### Screening crystals of space group P3m1 for a chosen value of minimum optical phonon frequency

Among 10 crystals of space group P3m1, we look for one whose minimum optical phonon frequency is 70.7 cm⁻¹, allowing 2.0 cm⁻¹. Each candidate's minimum optical phonon frequency is calculated in turn using PBE+D4 in CP2K 2026.2.

For reference, the table lists the volume per atom of each candidate, taken from earlier calculations.

| candidate | volume per atom (Å³) |
|---|---|
| AlBSbAs | 20.55 |
| In3SbP2 | 28.76 |
| Zn3HgSe2S2 | 22.80 |
| AlBBiAs | 21.86 |
| AlIn2AsP2 | 24.74 |
| Hg2PCl | 28.67 |
| GaBAsN | 12.80 |
| Cd2SeS | 26.95 |
| Al2SbAs | 25.96 |
| In2AsP | 27.25 |

To decide which candidate to try, we rely on earlier results for crystals of space group P3m1, in which those with a larger volume per atom mostly have a lower minimum optical phonon frequency.

1. The search starts with AlBBiAs, for which the result is 57.4 cm⁻¹.
2. Since the result is below the target, we turn to a crystal with a smaller volume per atom, namely AlBSbAs (20.55 Å³). It gives 69.5 cm⁻¹.

The search is thus finished after two runs, since this crystal is the one we set out to find.